I looked for the biaxial strain in the (100) plane at which AgCNO (Cmcm) has a density of 3.995 g/cm³, allowing 0.005 g/cm³ either way, and used rVV10 in the unnamed plane-wave code for every run. Runs can be done at -2, -1, 0, +1 and +2 % and at no other setting.

I started at +1 %, which gave 4.089 g/cm³.
The value is too high, and one run alone does not show the direction. A second run at 0 % gave 4.066 g/cm³.
A straight line through the last two runs reaches the target at about −3.1 %. The nearest setting available is −2 %, and it gave 3.996 g/cm³.
Since this lies within the tolerance, no further runs were needed. The search took three runs in total.